At which share of Sn replaced by Sb does InAuSn (Amm2) reach a formation energy of -0.158 eV/atom, within 0.005 eV/atom? We answer this with r2SCAN calculations in GPAW. Any run has to use one of 0, 25, 50, 75 and 100 %.

At 25 %, the first result is -0.168 eV/atom. That is too low, and one run does not show which way to go, so a second run follows at 50 %. It gives -0.141 eV/atom. Since -0.158 eV/atom falls between the results for the neighbouring settings 25 % and 50 %, and neither is within the tolerance, the search stops here. The nearer result is that of 25 %, -0.168 eV/atom. A straight line between the two reaches the target at roughly 34 %.